### Screening films that contain aluminium for a given electron affinity

The aim is to find which of 10 films that contain aluminium has an electron affinity of 4.220 eV, to within 0.030 eV. The electron affinity is calculated for one candidate at a time with PBEsol in VASP 6.6.1.

The candidates and their band gap, as obtained in earlier calculations, are tabulated below.

```
candidate           crystal structure    film  band gap (eV)
AlGaCu2O4(10-10)                P-3m1   7.6 Å          0.917
AlGaInN3(001)                    P2_1   4.9 Å          1.313
ScAlO3(11-20)                     R3m   6.4 Å          3.699
Al3GaInP5(11-20)                  R3m   5.9 Å          0.466
Al2SbAs(11-20)                   P3m1   4.2 Å          1.651
AlInSbP(11-20)                    R3m  10.5 Å          0.295
AlAuTe2(11-20)                   P3m1   6.6 Å          0.466
Al3Ga2SbAs4(11-20)                R3m   8.1 Å          0.843
Al5SbAs4(11-20)                   R3m   8.2 Å          0.856
AlGa2In3As3P3(010)                 Cm  12.2 Å          0.960
```

Earlier results for films that contain aluminium show that those with a larger band gap mostly have a smaller electron affinity, and this guides the choice of candidates.

A first calculation, for AlAuTe2(11-20), returns 4.700 eV.

This is too high, so a crystal with a larger band gap comes next: AlGaCu2O4(10-10), whose band gap is 0.917 eV. It gives 4.061 eV.

A straight line through the two most recent results gives an estimated band gap of 0.805 eV for the target. Al3Ga2SbAs4(11-20), whose band gap of 0.843 eV is the nearest available, gives 4.231 eV.

With this the search is complete after three runs: this is the crystal required.